Locating the biaxial strain in the (001) plane that yields a desired mean nearest-neighbour distance for Al3SbAsP (Cm)

This section locates the biaxial strain in the (001) plane at which the calculated mean nearest-neighbour distance of Al3SbAsP (Cm) equals 2.50 Å, within 0.01 Å. All runs use PBE in CP2K 2026.2. Only the settings 0, +1.5, +3 and +4.5 % are admissible for the calculations.

Starting from 0 %, the calculation gives 2.46 Å. +1.5 % is chosen next because the value is too low and stretching a crystal usually moves its atoms apart. This run gives 2.47 Å. The last step went in the right direction but not far enough, so +4.5 % is next. It gives 2.50 Å. The result is close enough to the target of 2.50 Å, so no further runs are needed.